The aim here is to find the pressure at which the volume per atom of ZrTi2N3 (P-3m1) reaches 10.04 Å³, within 0.01 Å³. This is done with calculations using PBEsol in the unnamed plane-wave code. Calculations can only be carried out at the following settings: 0, 2.5, 5 and 7.5 GPa.

The search starts at 0 GPa, where the result is 10.13 Å³. The current result is too high. From physics it is known that pressure lowers the volume per atom. Following this, the next run used 2.5 GPa and gave 10.04 Å³. This result is close enough to the target of 10.04 Å³, and the search stops after two runs.